This search looks for the biaxial strain in the (001) plane at which SnPb4Se5 (I4/mmm) has a volume per atom of 30.881 Å³, within 0.090 Å³. Each run uses SevenNet-l3i5 in SevenNet 0.13.0. Runs are available only at -1.2, 0, +1.2 and +2.4 %.

Run one is at 0 % and gives 29.673 Å³. So far the result is too low. Because stretching a crystal usually gives it more volume, the search moved to +1.2 %. That run gave 30.275 Å³. From a straight line through the last two runs, the target lies at about +2.4 %. At +2.4 %, the nearest setting, the result is 30.890 Å³. This is within the tolerance of the target, so the search stops.

The table below lists all runs described above, in the order in which they were made.

| strain (%) | volume per atom (Å³) |
|---|---|
| 0 | 29.673 |
| 1.2 | 30.275 |
| 2.4 | 30.890 |